How the strain along [001] under uniaxial stress controls the density of HfTiNb2O8 (Cmm2)

We seek the strain along [001] under uniaxial stress at which HfTiNb2O8 (Cmm2) has a density of 6.195 g/cm³. A deviation of 0.005 g/cm³ is accepted. The density is calculated with MACE-MPA-0, using MACE. Runs are possible at -3, -1.5, 0, +1.5 and +3 %, and at no other setting.

A first calculation at +3 % yields 6.156 g/cm³. So far the result is too low. It is known that stretching a crystal usually lowers its density. The search therefore moves to +1.5 %. The value there is 6.177 g/cm³. A linear estimate from the last two results points to about +0.2 %. We take the closest setting, 0 %, and obtain 6.198 g/cm³. This lies within the tolerance of the target, so the search ends.